For Cr3Si (Pm-3n), the density should reach 6.614 g/cm³, give or take 0.010 g/cm³. The setting varied is the biaxial strain in the (001) plane, and each run uses r2SCAN-L in VASP 6.6.1. Runs are available only at the following settings: 0, +1, +2 and +3 %.

The search starts at +1 %, which gives 6.712 g/cm³.

So far the result is too high. It is known that stretching a crystal usually lowers its density, which points the search toward +2 %. That run gives 6.617 g/cm³.

That is within the tolerance, so the search ends here.